## Target mean nearest-neighbour distance for BeO (wurtzite): search over thickness of a film with (11-20) faces

We search for the thickness of a film with (11-20) faces that brings the mean nearest-neighbour distance of BeO (wurtzite) to 1.57 Å, allowing 0.01 Å, using MACE-MPA-0 in MACE. The setting can take the values 5.4, 8.1, 10.8 and 13.5 Å, and runs at intermediate settings are not possible.

The search begins at 8.1 Å, which gives 1.60 Å.

This is too high, and one run does not show which way to go. A second run at 5.4 Å gives 1.57 Å. This is within the tolerance, so the search stops here.